We search 11 crystals of three elements for one with a maximum zone-centre phonon frequency without LO shift of 697.79 cm⁻¹, within 20.00 cm⁻¹, computing candidates one by one with MACE-MPA-0 in MACE 0.3.16.

Known values of the mean nearest-neighbour distance, taken from earlier calculations, are given for all candidates in the table.

| candidate | mean nearest-neighbour distance (Å) |
|---|---|
| Al4NiCu (C2/m) | 2.598 |
| InPbI3 (Cmcm) | 3.318 |
| CaTi3O6 (P4/mmm) | 2.095 |
| NiPt3Si4 (I4mm) | 2.399 |
| GaIn5As6 (Cm) | 2.606 |
| Co3NiTe4 (P2/m) | 2.627 |
| Sc4Al3N7 (Immm) | 2.128 |
| ZrHf5N6 (C2/m) | 2.246 |
| AlCoRu (I4mm) | 2.504 |
| Cu2GeTe3 (Cm) | 2.587 |
| MoSiGe (P4mm) | 2.629 |

Guiding the search is a trend seen earlier in crystals of three elements, whose members with a larger mean nearest-neighbour distance mostly show a lower maximum zone-centre phonon frequency without LO shift.

For Al4NiCu, the first candidate, the result is 379.32 cm⁻¹.

Too low. Moving to a smaller mean nearest-neighbour distance, we try CaTi3O6 (2.095 Å) and get 739.42 cm⁻¹.

A straight line through the last two results puts the target at a mean nearest-neighbour distance of about 2.153 Å. Of the candidates left, Sc4Al3N7 comes nearest with 2.128 Å, and it gives 705.02 cm⁻¹.

This crystal is the one sought, so the search ends after three runs.